## Tuning the density of ScN (rock salt) by share of Sc replaced by Ti

At which share of Sc replaced by Ti does the density of ScN (rock salt) come to 4.281 g/cm³, within 0.050 g/cm³? I settle this with SevenNet-0 calculations in SevenNet. The set of settings I can compute is fixed to 0, 25, 50, 75 and 100 %, and no other setting can be checked.

The first run, at 100 %, gives 5.342 g/cm³. 50 % is my second choice: the first run sat at one end of the available settings and returned a value that was too high, so the remaining options all lie on one side. The run with 50 % gives 4.798 g/cm³. I estimate the target at about 2 % with a straight line through the previous two runs. Running at 0 %, the nearest setting, I obtain 4.263 g/cm³. This is within the tolerance, so I stop here.

I list the complete sequence of runs below, in the order in which I performed them.

| share replaced (%) | density (g/cm³) |
|---|---|
| 100 | 5.342 |
| 50 | 4.798 |
| 0 | 4.263 |